At which pressure does the Drude plasma energy of NiB (Cmcm) reach 5.031 eV, to within 0.008 eV? Calculations with PBEsol in VASP 6.6.1 can answer that. The calculations can only be run at a fixed set of settings: 0, 3, 6, 9 and 12 GPa.

The search opens at 0 GPa, with a result of 4.957 eV.

A shortfall at the very edge of the range tells us where not to look. The search therefore continues on the one remaining side with 3 GPa, which returns 4.986 eV.

A linear estimate puts the target at about 7.7 GPa. With 9 GPa as the closest available setting, the calculation returns 5.069 eV.

The last two points, joined by a straight line, suggest about 6.3 GPa. Taking the nearest setting, 6 GPa, the result is 5.027 eV.

That meets the target within the tolerance, so no further runs are needed.